I looked for the biaxial strain in the (0001) plane at which Te (P3_221) has an in-plane stress of −0.54 GPa, within 0.05 GPa. The runs used rev-vdW-DF2 in CP2K. Keep in mind that the settings are limited to -1.6, -0.8, +0.8 and +1.6 %.

The starting point was +1.6 %, which gave 0.46 GPa. So far the value is too high. Since more stretching needs more tensile stress, the next setting should be +0.8 %. It gives 0.21 GPa. A straight line through the two latest results hits the target near −1.60 %. The nearest setting is −1.6 %, and there the result was −0.56 GPa. This lies within the tolerance of the target. The search took three runs.